Goal: the strain along [0001] under uniaxial stress at which the mean nearest-neighbour distance of HfNbAlC (P-3m1) reaches 2.392 Å, within 0.001 Å. Calculations use r2SCAN in VASP. Calculations can be done for -1.5, 0, +1.5 and +3 % and for no other settings.

Starting point: 0 %. Result: 2.385 Å. Current value: too low. Since stretching a crystal usually moves its atoms apart, the search moves toward +3 %. The run at +3 % gives 2.398 Å.

By a straight line through the last two results, the target lies near +1.6 %. +1.5 % is the closest setting available. It yields 2.392 Å. The target was 2.392 Å. This result is within the tolerance. No further runs are needed.